## ScNbNi2 (Pm): Fermi velocity controlled by strain along [100] under uniaxial stress

For ScNbNi2 (Pm), the strain along [100] under uniaxial stress is sought at which the Fermi velocity comes to 1.998 ×10⁵ m/s (within 0.010 ×10⁵ m/s). The runs use PBEsol in VASP 6.6.1. Only the settings -2.4, -1.2, 0, +1.2 and +2.4 % are available for runs.

The first run, at 0 %, gives 2.055 ×10⁵ m/s.

The result exceeds the target. A second run, at +2.4 %, shows the direction and gives 1.966 ×10⁵ m/s.

A straight line through the last two runs reaches the target at about +1.5 %. The nearest available setting is +1.2 %, which gives 1.998 ×10⁵ m/s.

The result is close enough to 1.998 ×10⁵ m/s, and the search is complete after three runs.